Matching a target minimum direct gap within crystals that contain arsenic

Goal: among 9 crystals that contain arsenic, one with a minimum direct gap of 1.62 eV, within 0.03 eV. Candidates run one by one with r2SCAN+SOC in the unnamed code. Each candidate already has a calculated formation energy, listed below.

```
candidate    structure  formation energy (eV/atom)
Al2GaSb2As          Cm                     -0.3442
B3SbAsP           P3m1                      0.0261
Al3SbAsP          P3m1                     -0.4867
AlGa3As3P         Pmm2                     -0.5170
Al2InAs2P         P3m1                     -0.5559
Sc3AgAs2Se2      P-4m2                     -1.1300
Al3AgAs2Se2      P-4m2                     -0.6670
Al2InSb2As          Cm                     -0.3343
GaAlAs2           P3m1                     -0.5358
```

Among crystals that contain arsenic, a higher formation energy has mostly gone with a smaller minimum direct gap in earlier results. The choice follows this.

1. GaAlAs2 first: 1.10 eV.
2. The result is too low, so Sc3AgAs2Se2 follows, its formation energy lower at -1.1300 eV/atom. Result 1.64 eV.

It is within tolerance, so this is the crystal sought.